From 12 crystals of space group P2_1/m, find one with a minimum direct gap of 2.9 eV, to within 0.1 eV. Candidates are calculated singly with PBE in GPAW 26.7.0. All structures come from an earlier relaxation with PBEsol, a different method.

Each candidate's mean atomic mass is listed here:

<table>
<tr><th>candidate</th><th>mean atomic mass (u)</th></tr>
<tr><td>BaZrAl2O6</td><td>37.9</td></tr>
<tr><td>BaHfAl2O6</td><td>46.6</td></tr>
<tr><td>Cs2HfS3</td><td>90.1</td></tr>
<tr><td>RbSO2F</td><td>33.7</td></tr>
<tr><td>ZrHfSe4</td><td>97.6</td></tr>
<tr><td>BaTiAl2O6</td><td>33.5</td></tr>
<tr><td>ZrTiO4</td><td>33.8</td></tr>
<tr><td>ZrTiS4</td><td>44.6</td></tr>
<tr><td>ZrTiSe4</td><td>75.8</td></tr>
<tr><td>Si2PbN4</td><td>45.6</td></tr>
<tr><td>HfSi2N4</td><td>41.5</td></tr>
<tr><td>Ge2SiN4</td><td>32.8</td></tr>
</table>

To choose the next candidate, use the trend seen earlier for crystals of space group P2_1/m: those with a higher mean atomic mass mostly have a smaller minimum direct gap. Candidate one, RbSO2F, has a minimum direct gap of 4.2 eV. Too high. Next is BaHfAl2O6, chosen for its higher mean atomic mass of 46.6 u, and it gives 2.4 eV. The straight line through the last two points meets the target at a mean atomic mass near 43.0 u. The candidate closest to this is HfSi2N4 (41.5 u): 2.3 eV. Contrary to expectation, the value for HfSi2N4 lies further from the target. Clearly more than mean atomic mass matters, so the search goes on. To bring the value up, ZrTiO4 is taken next, since its mean atomic mass is lower (33.8 u). The result is 2.9 eV. This is the crystal that was looked for, so the search ends here.